The task was to find, by calculation with HSE06@PBE in GPAW, the biaxial strain in the (001) plane at which Cs4SnS4 (P-43m) has a minimum direct gap of 3.43 eV within 0.01 eV. The crystal structures were relaxed beforehand with a different method, PBEsol. Keep in mind that we can run it at 0, +1.2, +2.4 and +3.6 %, and at no other setting.

I started at +3.6 %, which gave 3.33 eV.

The first run was at one end of the available settings, and its result came out too low. That leaves only the settings on one side, so the next run used +1.2 %, which gives 3.43 eV. This result is close enough to 3.43 eV, so no further runs are needed. The search took two runs in total.